# Isotopically pure lattice thermal conductivity at 300 K of ScAlN2 (P-4m2) against pressure, aiming for a target value

Runs with PBEsol in VASP 6.6.1 are used to pin down the pressure at which the isotopically pure lattice thermal conductivity at 300 K of ScAlN2 (P-4m2) equals 85.89 W/(m K), to within 0.07 W/(m K). Worth bearing in mind that runs are limited to 0, 1.5, 3 and 4.5 GPa.

A first calculation at 3 GPa comes out at 85.75 W/(m K). The value is below the target. With only one point the direction is unknown, so we try 1.5 GPa, which gives 84.85 W/(m K). The change was in the wrong direction, so 4.5 GPa, on the opposite side, is tried next. It gives 86.12 W/(m K). Search ends without a match. The target of 85.89 W/(m K) falls between the results for 3 GPa and 4.5 GPa, adjacent settings, and both miss by more than the tolerance. Best available: 3 GPa, giving 85.75 W/(m K). Linear interpolation puts the target at roughly 3.6 GPa.